## Matching a target minimum optical phonon frequency within crystals of space group C2

A minimum optical phonon frequency of 39 cm⁻¹, within 2 cm⁻¹, is sought among 9 crystals of space group C2. The minimum optical phonon frequency of each candidate is obtained separately from a PET-OMAD-S+D3(BJ) calculation in UPET. The following table gives, for each candidate, the volume per atom obtained in earlier calculations.

```
candidate       volume per atom (Å³)
Al3InAs2N2                    16.241
Zr3Si3N8                      11.514
Hf3Si3N8                      11.307
Ga2Cu2SeS3                    18.431
Al2Cu2SeS3                    18.240
Al3InSb2As2                   26.180
Al2In4B2Sb3As5                23.919
Zn2Cd2Te3Se                   28.326
In2Cu2SeS3                    20.866
```

The choice is guided by earlier results for crystals of space group C2, in which the minimum optical phonon frequency mostly falls as the volume per atom rises.

The calculation for Al2Cu2SeS3, the first candidate, yields a minimum optical phonon frequency of 62 cm⁻¹. Since the result lies above the target, the next candidate should have a larger volume per atom. The crystal Al2In4B2Sb3As5, with 23.919 Å³, gives 40 cm⁻¹. The value is close enough to the target of 39 cm⁻¹, so the search ends with this crystal.